The question is at which pressure the volume per atom of SiGe (zinc blende) reaches 19.8 Å³, within 0.1 Å³. We answer it with PET-OMAD-S calculations in UPET. Runs exist for 0, 1.5, 3, 4.5 and 6 GPa. Those are the only settings we can pick from.

Starting at 1.5 GPa, the result is 20.8 Å³.

The current value is too high. It is known that pressure lowers the volume per atom. Following that, the next setting is 4.5 GPa, with a result of 20.1 Å³.

If we draw a straight line through the last two runs, it reaches the target at about 5.8 GPa. The nearest setting we can use is 6 GPa, and that gives 19.8 Å³.

Since this is within the tolerance of the target value, there is no need for another run.